Which of the crystals of space group C2 comes closest to the wanted Debye temperature

The goal is a crystal with a Debye temperature of 275.87 K, within 10.00 K, from among 15 crystals of space group C2. Each candidate is computed separately using SevenNet-l3i5 in SevenNet.

Values of the mean nearest-neighbour distance from earlier calculations are given below for all candidates.

```
candidate     mean nearest-neighbour distance (Å)
Ga3In2As5                                    2.53
MgZn3Ge4O12                                  1.82
Au2AsPO8                                     1.71
Al3BiAs2O12                                  1.75
K4ZrHfF12                                    2.24
LaScNb2O8                                    1.98
Sc2TaNbO8                                    1.95
Zn4Si3GeAs8                                  2.40
Ga2In3As5                                    2.55
YAlSi2O7                                     1.71
In4SeS5                                      2.60
LaYNb2O8                                     1.99
Ga2CuAgTe2S2                                 2.45
Sb2AsPO10                                    1.72
SiGe2Sn3N8                                   1.86
```

For crystals of space group C2, earlier results indicate that the Debye temperature is mostly lower where the mean nearest-neighbour distance is larger. This serves as a guide. The first candidate is Ga2CuAgTe2S2. Its Debye temperature comes out as 206.25 K. To raise the value, a candidate with a smaller mean nearest-neighbour distance is taken: K4ZrHfF12, at 2.24 Å. The result is 279.26 K. K4ZrHfF12 gives 279.26 K and satisfies the requirement. In total, two runs were made.